We want to find the biaxial strain in the (11-20) plane at which AlP (NiAs type) has a density of 3.085 g/cm³, give or take 0.004 g/cm³. To get there we run HSE06 calculations in the unnamed code. Keep in mind that runs are possible only at -2.25, -1.5, -0.75 and 0 %, and at no other setting.

We begin at -0.75 %, which gives 3.056 g/cm³. The value so far is too low. We know that stretching a crystal usually lowers its density, so the next setting should be on the side this points to. That is -2.25 %, and it gives 3.115 g/cm³. The linear estimate from the last two runs is about -1.49 %. We take -1.5 %, the nearest setting we have, which gives 3.086 g/cm³. Close enough, so no further runs are needed.

For reference, the table collects all of those runs in sequence.

```
strain (%)  density (g/cm³)
-0.75                 3.056
-2.25                 3.115
-1.5                  3.086
```